The aim is to find the share of Ge replaced by Si at which the elastic constant C13 of LiFe3Co3Ge4 (R3m) equals 87.0 GPa to within 1.0 GPa. Calculations were performed with PET-OMat-S in UPET. The computed settings are restricted to 25, 50, 75 and 100 %.

The first run, at 75 %, gives 83.0 GPa. This is below the target. A single run does not show which direction to take, so a second run was made at 50 %, giving 77.5 GPa.

A linear estimate based on the last two runs gives about 93 %. Of the available settings, 100 % is closest. It yields 90.0 GPa. Between the adjacent settings 75 % and 100 % the result passes the target of 87.0 GPa, but at neither setting is it within the tolerance. The best available setting is 100 % (90.0 GPa). Interpolating linearly gives approximately 89 %.

Table of all runs, in order of execution:

| share replaced (%) | C13 (GPa) |
|---|---|
| 75 | 83.0 |
| 50 | 77.5 |
| 100 | 90.0 |